# Electron affinity of GeSn2Se6 (single layer) as a function of biaxial strain in its plane

At which biaxial strain in its plane does the electron affinity of GeSn2Se6 (single layer) reach 5.392 eV, within 0.006 eV? Calculations with PBEsol in GPAW answer this. The available settings are limited to -1, -0.5, 0, +0.5 and +1 %.

A first calculation at 0 % yields 5.450 eV.

The value is above the target. To find the direction, a second run is made at -1 %, giving 5.388 eV.

The value is close enough to the target, so no further run is needed. The search took two runs.

The runs, interpolated, put exactly 5.392 eV at about -0.935 %.